Finding a crystal with a set Young's modulus among crystals that contain molybdenum

Among 12 crystals that contain molybdenum, we looked for a Young's modulus of 353.2 GPa to within 20.0 GPa, calculating one candidate at a time with PBEsol in the unnamed code.

Each candidate's formation energy had been calculated earlier. These values are given below.

| candidate | structure | formation energy (eV/atom) |
|---|---|---|
| TiTa4Mo5 | P4/mmm | -0.1592 |
| Ti2MoCN2 | I4mm | -1.1243 |
| TaMo3N4 | P-6m2 | -0.7681 |
| Ta3Mo5 | Im-3m | -0.1589 |
| TaPt6Mo | P-6m2 | -0.4920 |
| Mo2BAs | P-6m2 | -0.2104 |
| Al5RhWMo | P4/mmm | -0.1624 |
| Ta2WMoC4 | Pmm2 | -0.2402 |
| TaMoAsC | P3m1 | -0.2217 |
| WMo3N4 | P2/m | -0.5516 |
| VMoN2 | P312 | -0.9309 |
| NbPtMo2 | P4/mmm | -0.1673 |

The choice followed earlier results for crystals that contain molybdenum, in which a higher formation energy was mostly accompanied by a lower Young's modulus.

1. A first calculation for TiTa4Mo5 gave 175.4 GPa.
2. The value was below the target. We moved to a lower formation energy and took WMo3N4 (-0.5516 eV/atom), which gave 620.7 GPa.
3. Joining the last two results by a straight line gave a formation energy of about -0.3159 eV/atom. We took Ta2WMoC4, the nearest remaining candidate at -0.2402 eV/atom, and got 498.0 GPa.
4. This was too high, so a crystal with a higher formation energy came next: Al5RhWMo, whose formation energy is -0.1624 eV/atom. It gave 179.6 GPa.
5. The last two results, on a straight line, pointed to a formation energy of about -0.2048 eV/atom. Among those left, Mo2BAs (-0.2104 eV/atom) was nearest. Its result was 348.3 GPa.

So this was the crystal in question, found after five runs.